I used SOGGA in VASP 6.6.1 to find which of 9 crystals that contain silver reaches a Young's modulus of 120.3 GPa. The tolerance was 3.0 GPa, and each run covered one candidate. The volume per atom of every candidate is already known from earlier calculations. I have listed them below.

| candidate | volume per atom (Å³) |
|---|---|
| GaAgSe2 (I-42d) | 24.0 |
| Mg2GaAgSe4 (I-42m) | 25.0 |
| CaMgGaAgSe4 (I-4) | 26.8 |
| AgSi2P3 (Cm) | 18.9 |
| AgInTe2 (I-42d) | 32.6 |
| InAgTeSe (I2_12_12_1) | 29.7 |
| NaGa2AgSe4 (I-4) | 25.1 |
| CuAgSi4P6 (Cm) | 18.2 |
| InAgSe2 (I-42d) | 27.0 |

Earlier results for crystals that contain silver show that those with a larger volume per atom mostly have a lower Young's modulus. I used that to choose among the candidates.

The search began with GaAgSe2. That gives 48.2 GPa.

This falls short. CuAgSi4P6 has a smaller volume per atom, 18.2 Å³, so I tried it next. It gives 121.3 GPa.

That settles it, after two runs in total.